Searching among crystals that contain aluminium for a crystal with a target Young's modulus

Target: a Young's modulus of 319.35 GPa, within 10.00 GPa, among 10 crystals that contain aluminium. Method: PBE in the unnamed plane-wave code, one candidate per run.

For each candidate, the table lists the volume per atom obtained in earlier calculations.

| candidate | structure | volume per atom (Å³) |
|---|---|---|
| Sc3Al2N5 | Immm | 10.33 |
| AlFeCo2 | P4/mmm | 11.58 |
| ScAlIn2N4 | Cm | 14.23 |
| ScAlIn4N6 | Cm | 14.78 |
| AlIr | CsCl type | 13.71 |
| Al3In3Sb2AsP3 | P31m | 26.86 |
| Al2GaSb2As | P3m1 | 27.79 |
| Al4SbAs2P | Pmm2 | 24.28 |
| Al3BN4 | P-43m | 9.39 |
| La2YAl3O9 | P4/mmm | 10.80 |

For crystals that contain aluminium, earlier results suggest that the volume per atom and the Young's modulus mostly move in opposite directions. Candidates with a larger volume per atom are therefore expected to have a lower Young's modulus. Starting with AlFeCo2, the calculated Young's modulus is 254.39 GPa. The result lies below the target, which points to a smaller volume per atom. The next candidate is Sc3Al2N5, with 10.33 Å³, and it gives 361.99 GPa. Assuming a linear relation through the last two results, the target corresponds to a volume per atom of about 10.83 Å³. The remaining candidate closest to this is La2YAl3O9, with a volume per atom of 10.80 Å³, and it yields 317.80 GPa. This crystal is the one that was looked for, so the search ends here.